## Tuning the mean nearest-neighbour distance of PbTe (rock salt) by thickness of a film with (110) faces

Runs with PBE in VASP are used to pin down the thickness of a film with (110) faces at which the mean nearest-neighbour distance of PbTe (rock salt) equals 3.057 Å, to within 0.003 Å. Worth bearing in mind that runs are limited to 4.6, 9.3, 13.9 and 18.6 Å.

We begin at 9.3 Å, which gives 3.079 Å.

Too high so far. A second run at 4.6 Å is needed to see which way to move. Result: 3.057 Å. That is within the tolerance of the target, so the search stops here after two runs.